## Finding the pressure that gives BaZrO3 (cubic perovskite) a chosen lattice parameter a

The aim is to find the pressure at which BaZrO3 (cubic perovskite) has a lattice parameter a of 4.172 Å, within 0.005 Å. Method: PBE in VASP 6.6.1. The available settings are 0, 3, 6 and 9 GPa, and no others can be run.

First run: 6 GPa, result 4.184 Å.

9 GPa comes next, because pressure usually shortens the lattice parameters and the value so far is too high. It gives 4.161 Å.

Neither neighbour is within the tolerance: 6 GPa and 9 GPa bracket 4.172 Å but both miss. Closest: 9 GPa, at 4.161 Å. A straight line between the two gives roughly 7.6 GPa.